Searching films that contain phosphorus for a given ionisation energy

To find a crystal with an ionisation energy of 5.449 eV, within 0.040 eV, candidates from a set of 10 films that contain phosphorus are calculated one by one. The calculations use PBEsol in Quantum ESPRESSO 7.5.

For each candidate, the mean nearest-neighbour distance is already known from previous calculations. These values are listed below.

```
candidate           crystal structure                    film  mean nearest-neighbour distance (Å)
In5As4P(11-20)                    R3m                   8.6 Å                                2.592
NaLaCd4P4(100)                   P2/m                  21.0 Å                                2.643
In4AsP2N(11-20)                   R3m                   6.1 Å                                2.384
In2SbP(110)                         –  8 Å, Sb at the surface                                2.570
BP(110)                   zinc blende                  19.2 Å                                1.940
Ga3As2P(100)                     Imm2                   4.0 Å                                2.337
CaLiP(10-10)                    P-62m                  12.0 Å                                2.675
Al3In2As3P2(11-20)                R3m                   8.1 Å                                2.418
Ga3AsP2(100)                     Imm2                   5.8 Å                                2.356
Ga3In2P5(11-20)                   R3m                   7.9 Å                                2.388
```

Among films that contain phosphorus, earlier results suggest that the ionisation energy mostly falls as the mean nearest-neighbour distance rises. The search uses this to choose the next candidate.

For the first candidate, Al3In2As3P2(11-20), the calculation gives 5.341 eV. Too low, so the next choice is Ga3In2P5(11-20), whose mean nearest-neighbour distance is smaller (2.388 Å). The result is 5.321 eV. The result for Ga3In2P5(11-20) moved away from the target, against the rule of thumb. So the mean nearest-neighbour distance is not all that counts, and the search continues. To bring the result up, the search picks a crystal with a smaller mean nearest-neighbour distance: Ga3AsP2(100) (2.356 Å). It gives 5.261 eV. Ga3AsP2(100) did not follow the rule of thumb: its result lies further from the target. The mean nearest-neighbour distance is therefore not all that matters. The search goes on. To bring the result up, the search picks a crystal with a smaller mean nearest-neighbour distance: Ga3As2P(100) (2.337 Å). It gives 5.323 eV. The last result is too low, so a crystal with a smaller mean nearest-neighbour distance is next: BP(110), whose mean nearest-neighbour distance is 1.940 Å. It gives 5.473 eV. This crystal meets the target of 5.449 eV, which ends the search.